Among 8 crystals of space group C222, one with a lattice parameter b of 9.879 Å, within 0.060 Å, is sought. Calculations use PW91 in SIESTA, one candidate per run.

The mean atomic mass of each candidate is already known and is listed below.

```
candidate  mean atomic mass (u)
Ti3SiO8                      25
Zr2HfTiO8                    45
TiC2O6                       19
GeC2O6                       21
Si2GeO6                      25
TiGe2O6                      32
TiSi2O6                      22
Si2CO6                       18
```

Within crystals of space group C222, earlier results link a higher mean atomic mass to a larger lattice parameter b in most cases. The selection relies on this.

1. First run: Ti3SiO8, giving 9.446 Å.
2. The result is below the target, so the next candidate has a higher mean atomic mass: TiGe2O6, at 32 u. It gives 9.843 Å.

This is the crystal sought, and the search ends.